We look for a crystal with a Debye temperature of 340.42 K within 10.00 K among 11 crystals that contain aluminium. Each candidate gets its own PET-OMAD-S calculation in UPET 0.3.1. From earlier calculations we already know the volume per atom of every candidate. The table collects these values.

| candidate | structure | volume per atom (Å³) |
|---|---|---|
| Al2InSbAs2 | P3m1 | 26.39 |
| YAl2InN4 | C2/m | 10.80 |
| Al2GaInSb3As | Pm | 28.51 |
| Al2Ag2Se3S | C2 | 23.08 |
| AlGaInN3 | P3m1 | 12.40 |
| AlGa2Ag3S6 | P31m | 18.21 |
| AlGa2InAs2N2 | Cm | 17.43 |
| TiAlAg2 | P4mm | 16.11 |
| AlGaCu2Te4 | I-4 | 26.96 |
| AlBAs2 | P-4m2 | 18.04 |
| Al2NiOs | P4/mmm | 12.64 |

Earlier results for crystals that contain aluminium show that those with a larger volume per atom mostly have a lower Debye temperature. We use this to guide the choice.

We start with AlBAs2, which gives 439.96 K.

We need a larger volume per atom and take Al2Ag2Se3S, with 23.08 Å³. It returns 210.73 K.

A linear estimate from the last two results suggests a volume per atom of roughly 20.23 Å³. The closest remaining candidate is AlGa2Ag3S6 (18.21 Å³), which yields 287.30 K.

The results so far and the search rule put the volume per atom of the wanted crystal between 18.04 Å³ and 18.21 Å³. No untried candidate falls in that range, so the search ends without a match. The closest result belongs to AlGa2Ag3S6, with 287.30 K.